Which strain along [0001] under uniaxial stress gives Cd4HgS5 (P3m1) a minimum direct gap of 0.678 eV, to within 0.005 eV? This is determined by calculations with PBEsol+D3(BJ) in SIESTA 5.4.2. All calculations start from structures previously relaxed with PBEsol. The choice of setting is restricted to -1.6, -0.8, 0, +0.8 and +1.6 %.

At +0.8 %, the result is 0.705 eV. This is above the target. One run does not show which way to go, so a second run is made at 0 %. It gives 0.729 eV. A linear estimate from the last two runs puts the target near +1.70 %. The next run is at +1.6 %, the closest setting available, and gives 0.677 eV. This is within the tolerance, and the search ends after three runs.

The following table gives all runs in the order in which they were carried out.

| strain (%) | minimum direct gap (eV) |
|---|---|
| 0.8 | 0.705 |
| 0 | 0.729 |
| 1.6 | 0.677 |